Which of 12 crystals that contain silicon has a maximum zone-centre phonon frequency without LO shift of 894.09 cm⁻¹, within 20.00 cm⁻¹? The maximum zone-centre phonon frequency without LO shift is calculated with SevenNet-0+D3(BJ) in SevenNet, one candidate at a time.

The mean nearest-neighbour distance of each candidate, known from earlier calculations, is listed below.

```
candidate	mean nearest-neighbour distance (Å)
CuSiH12N2O6 (P-1)	1.0883
Mg2TiSiO6 (R3)	1.8614
Si3Ge3As2P4 (Cm)	2.3168
Zn2SiSnO6 (R3)	1.8854
SiSnN2O (Cc)	1.7416
TiSiO4 (I4_1md)	1.7931
HfSi2SnO8 (I-4m2)	1.7174
Zr2HfSiO8 (Pmm2)	2.0023
SiGeSn2O8 (Pm)	1.9094
Zr2HfSiO8 (Immm)	1.9230
Ti5SiN8 (F-43m)	1.8971
ZrSi5N8 (F-43m)	1.8634
```

Among crystals that contain silicon, a larger mean nearest-neighbour distance has mostly gone with a lower maximum zone-centre phonon frequency without LO shift in earlier results, and the search uses this as a guide.

We start with SiGeSn2O8, which gives 831.54 cm⁻¹.

This is too low, so a crystal with a smaller mean nearest-neighbour distance is next: Ti5SiN8, with a mean nearest-neighbour distance of 1.8971 Å. It gives 811.81 cm⁻¹.

The result for Ti5SiN8 moved away from the target, against the rule of thumb, so the mean nearest-neighbour distance is not all that counts. The search continues. Being below the target, this calls for a smaller mean nearest-neighbour distance. Mg2TiSiO6, at 1.8614 Å, gives 733.09 cm⁻¹.

Contrary to the rule of thumb, Mg2TiSiO6 lies further from the target. The mean nearest-neighbour distance alone does not decide the result, and the search goes on. Being below the target, this calls for a smaller mean nearest-neighbour distance. TiSiO4, at 1.7931 Å, gives 892.70 cm⁻¹.

The crystal matches the target value 894.09 cm⁻¹ within the tolerance, which ends the search.